Which of the crystals of four elements has the wanted effective hole mass

Here we look for a crystal among 14 crystals of four elements with an effective hole mass of 1.746 mₑ, within 0.060 mₑ, calculating the effective hole mass with WC in SIESTA candidate by candidate. Before these calculations, all structures had been relaxed with PBE.

The minimum direct gap of each candidate comes from earlier calculations and is collected in the following table.

| candidate | structure | minimum direct gap (eV) |
|---|---|---|
| Na2YAuCl6 | Fm-3m | 2.647 |
| HfTiNi2Sn2 | Pmn2_1 | 0.441 |
| Li2TaNbO6 | R-3 | 2.851 |
| YSc2In2N5 | R3m | 1.697 |
| MgZn2CdO4 | P3m1 | 0.490 |
| KInH2O2 | Amm2 | 1.287 |
| Ba2VGaO6 | Pmm2 | 1.614 |
| ZrHfSn2O8 | C2/m | 1.804 |
| MgCd2Te2Se | P3m1 | 0.786 |
| Ba2NbInO6 | P4/mmm | 1.344 |
| Al3In3AsP5 | Pmm2 | 1.271 |
| MgZnCd2Se4 | I-4 | 1.116 |
| MgCd4TeS4 | I-4m2 | 0.669 |
| TaNbV2O10 | Pm | 1.682 |

Among crystals of four elements, a larger minimum direct gap has mostly gone with a larger effective hole mass in earlier results. That is a useful guide for picking the next candidate. A first calculation for Al3In3AsP5 yields an effective hole mass of 0.252 mₑ. To bring the value up, a crystal with a larger minimum direct gap is needed. Na2YAuCl6, with a minimum direct gap of 2.647 eV, gives 0.784 mₑ. The value falls short, so the search turns to Li2TaNbO6, whose minimum direct gap is larger at 2.851 eV. Its result is 1.797 mₑ. The result falls within the tolerance, so this crystal is the answer and no more candidates need checking.